Using the unnamed code at the rVV10 level, I search 11 crystals of three elements for a minimum direct gap of 0.226 eV, with a tolerance of 0.050 eV, calculating one candidate at a time. I start from the volume per atom values of the candidates, known from earlier calculations and collected in the following table.

| candidate | structure | volume per atom (Å³) |
|---|---|---|
| Y2Ge2O5 | P-3m1 | 15.1 |
| As2Te2Se | R-3m | 27.9 |
| NbBr2O | C2 | 23.2 |
| Pb3TeO6 | Cmcm | 20.8 |
| H3SeC4 | P2_1/c | 12.0 |
| H10C15O2 | P-1 | 9.3 |
| TeH8C13 | P2/c | 11.3 |
| TeH6C8 | P2_1 | 11.6 |
| GeSnBr4 | P4/nmm | 38.2 |
| W4Te7Se | Pm | 26.0 |
| ZnSnO2 | P2_1/m | 16.1 |

Since earlier results for crystals of three elements mostly pair a larger volume per atom with a smaller minimum direct gap, I use the volume per atom to pick which candidate to try. For the first candidate, Y2Ge2O5, the calculation gives 0.968 eV. The result exceeds the target. I therefore choose NbBr2O, whose volume per atom is larger at 23.2 Å³, and obtain 0.921 eV. With the result above the target, I move to As2Te2Se, whose volume per atom of 27.9 Å³ is larger. The calculation gives 0.246 eV. This crystal matches the target of 0.226 eV within the tolerance, so it is the one I was looking for. The search took three runs.